**Using the biaxial strain in the (001) plane to bring the minimum direct gap of Na2HgO2 (I4/mmm) to a chosen value**

What we set out to find was the biaxial strain in the (001) plane that brought the minimum direct gap of Na2HgO2 (I4/mmm) to 1.71 eV within 0.01 eV, using PBE+D3 calculations in CP2K 2026.2. Only the settings -4.5, -3, -1.5 and 0 % are admissible for the calculations.

The first run, at 0 %, gave 1.82 eV. That first run, at the outermost setting, gave a value that was too high. Nothing lay past it, so we went the other way to -3 %, and the result was 1.75 eV.

We drew a straight line through the last two points, which hit the target near -4.7 %. We ran at -4.5 %, the closest setting we had, and got 1.71 eV. That fell inside the tolerance, and we were done after three runs.